For Ge (P6_3/mmc), we want the thickness of a hydrogen-capped film with (11-20) faces that gives an ionisation energy of 5.908 eV within 0.050 eV. Calculations with HSEsol in VASP settle this. All calculations start from structures relaxed with PBEsol. We can run the calculations at 4, 6, 8 and 10 Å, and at no other settings.

At 6 Å, the first result is 5.444 eV.

Too low so far, and with one point the direction is unknown. The run at 4 Å gives 5.900 eV.

The result lies within the tolerance, and the search is done after two runs.